The question is which of 12 crystals of space group I-4 has a minimum direct gap of 2.215 eV, within 0.100 eV. The minimum direct gap is calculated for one candidate at a time with LAK in VASP 6.6.1. Before these calculations, the structures had been relaxed with a different method, PBE. Each candidate's mean atomic mass is known beforehand and shown below.

| candidate | mean atomic mass (u) |
|---|---|
| HfSnS4 | 70.91 |
| HfSnTe4 | 134.60 |
| LaTaSi2O8 | 42.00 |
| LaScTa2O8 | 56.15 |
| VBi2AsO8 | 55.98 |
| K2CdSiSe4 | 66.82 |
| VBi2SbO8 | 59.89 |
| ZrHfGe2O8 | 45.25 |
| TaNbAl2O8 | 37.98 |
| LuScTa2O8 | 59.15 |
| SiGeS4 | 38.16 |
| ScAl2InN4 | 33.72 |

Earlier results for crystals of space group I-4 suggest that a higher mean atomic mass usually goes with a smaller minimum direct gap, and we use that to guide the choice.

1. I started with VBi2AsO8, whose minimum direct gap comes out as 2.903 eV.
2. Too high, so the next choice is K2CdSiSe4, whose mean atomic mass is higher at 66.82 u. The result is 2.677 eV.
3. That is too high, so the next candidate should have a higher mean atomic mass: HfSnS4, with 70.91 u. It gives 2.267 eV.

So HfSnS4 is the answer, with 2.267 eV. In total this needed three runs.